**Looking through sheets that contain phosphorus for a set value of maximum atomic spin moment**

Aim: find among 8 sheets that contain phosphorus one whose maximum atomic spin moment is 2.189 μB, within 0.070 μB. Candidates are run one by one with rev-vdW-DF2 in VASP.

Earlier calculations give the following values of density of states near the Fermi level for the candidates.

```
candidate            form  DOS within 0.2 eV of the Fermi level (states/eV per atom)
Fe2PBr       single layer                                                       0.69
MnPSe3           2 layers                                                       0.41
Mn2As3P2Cl3  single layer                                                       0.28
Mn2P2Te3S3       2 layers                                                       0.36
Fe2PCl           3 layers                                                       0.67
MnCrP2S6         2 layers                                                       0.22
MnInPCl          2 layers                                                       0.60
CrPI             2 layers                                                       0.61
```

Earlier results for sheets that contain phosphorus show that those with a higher density of states near the Fermi level mostly have a smaller maximum atomic spin moment, which guides the choice here. The first candidate is MnCrP2S6, and its maximum atomic spin moment comes out as 3.938 μB. Above target, hence a candidate with a higher density of states near the Fermi level: CrPI, with 0.61 states/eV per atom, giving 2.380 μB. By a linear estimate the target sits at a density of states near the Fermi level of about 0.66 states/eV per atom, so the next candidate is Fe2PCl, with 0.67 states/eV per atom, the nearest of those left. Result: 2.161 μB. That is the one. Three runs in all.